**Tuning the biaxial strain in the (0001) plane to reach a chosen density in YSc2Al2N5 (R3m)**

The goal is a density of 4.929 g/cm³ for YSc2Al2N5 (R3m), within 0.010 g/cm³. We look for the biaxial strain in the (0001) plane that gives it. The runs use PET-MAD-S 1.6+D3(BJ) in UPET 0.3.1. The catch is that runs exist for -3, -2, -1 and 0 % and for nothing in between.

The first run is at 0 %. It gives 4.758 g/cm³.

The value came out too low. What we know is that stretching a crystal usually lowers its density. So -1 % is the sensible next step. It gives 4.840 g/cm³.

A linear estimate from the last two points puts the target near -2.1 %. We run at -2 %, the closest available setting. That gives 4.923 g/cm³.

This is close enough to 4.929 g/cm³. We are done, after three runs.